# On the dependence of the ionisation energy of Zn2CdHgS4 (Cm) on thickness of a film with (010) faces

This section determines the thickness of a film with (010) faces at which Zn2CdHgS4 (Cm) attains an ionisation energy of 5.878 eV, within 0.010 eV, using PBEsol calculations carried out in GPAW. Calculations are available at 3.9, 5.9, 7.9 and 9.9 Å and at no other settings.

At 5.9 Å, the starting point, the result is 6.045 eV. With only one value, and that one above the target, the direction of the next step is not yet known. A run at 7.9 Å is therefore added, giving 6.025 eV. Still short of the target after a step in the correct direction, the search continues at 9.9 Å, which gives 5.877 eV. That is close enough to the target of 5.878 eV, so no further run is needed.